Finding the biaxial strain in the (010) plane that gives V2WMoS8 (Pmm2) the wanted mean nearest-neighbour distance

To find out at which biaxial strain in the (010) plane the mean nearest-neighbour distance of V2WMoS8 (Pmm2) equals 2.358 Å within 0.001 Å, a series of PBE+D3(BJ) runs was made in VASP. Runs exist for -0.75, 0, +0.75 and +1.5 % and for no other settings.

We start at 0 %, which gives 2.353 Å. The value so far is too low. Since stretching a crystal usually moves its atoms apart, the next setting to try is +0.75 %, which gives 2.358 Å. That counts as a match for the target, and the search ends here after two runs.